# Screening crystals of space group I-42d by band gap

Which of 13 crystals of space group I-42d has a band gap of 1.579 eV, within 0.070 eV? Each candidate is calculated in turn. The calculations use r2SCAN+D3(BJ) in VASP. The structures used here come from an earlier relaxation with r2SCAN.

Known values of the mean atomic mass for the candidates are these.

\begin{tabular}{lr}
\hline
candidate & mean atomic mass (u) \\
\hline
CuInS2 & 60.62 \\
ZnGeAs2 & 71.96 \\
ZnSiP2 & 38.85 \\
CuBiS2 & 84.16 \\
BeSnSb2 & 92.81 \\
SiSnP2 & 52.19 \\
Be2SeS & 32.26 \\
InCuTe2 & 108.39 \\
AlAgSe2 & 73.20 \\
TlCuSe2 & 106.47 \\
CdSnAs2 & 95.24 \\
CdSnSb2 & 118.66 \\
CdSnP2 & 73.27 \\
\hline
\end{tabular}

Among crystals of space group I-42d, a higher mean atomic mass mostly goes with a smaller band gap. Earlier results show this. The choice of candidate follows from it. The first candidate is CuBiS2. Its band gap comes out at 0.218 eV. The result is too low. Next comes SiSnP2, with a lower mean atomic mass of 52.19 u. Its value is 0.000 eV. The value for SiSnP2 lies further off than before. Other things besides the mean atomic mass matter. The search proceeds. A crystal with a lower mean atomic mass is required, as the last value is too low. Be2SeS, whose mean atomic mass is 32.26 u, yields 3.279 eV. A linear estimate from the last two results points to a mean atomic mass near 42.59 u. The closest candidate left is ZnSiP2, with 38.85 u. Its result is 1.567 eV. This crystal is the one sought. The search ends.